# Si4GeSn2C (Cm): the biaxial strain in the (001) plane needed for a target density

Calculations with LDA in CP2K determine at which biaxial strain in the (001) plane the density of Si4GeSn2C (Cm) reaches 4.472 g/cm³, to within 0.006 g/cm³. Only the settings -0.75, 0, +0.75 and +1.5 % can be computed.

The first run, at +1.5 %, gives 4.432 g/cm³. The current value is too low, and stretching a crystal usually lowers its density. This points to 0 % as the next setting. It gives 4.514 g/cm³.

The linear estimate from the last two runs is about +0.77 %. The closest setting available is +0.75 %, which gives 4.473 g/cm³. The result lies close enough to 4.472 g/cm³, within the tolerance, and the search is complete.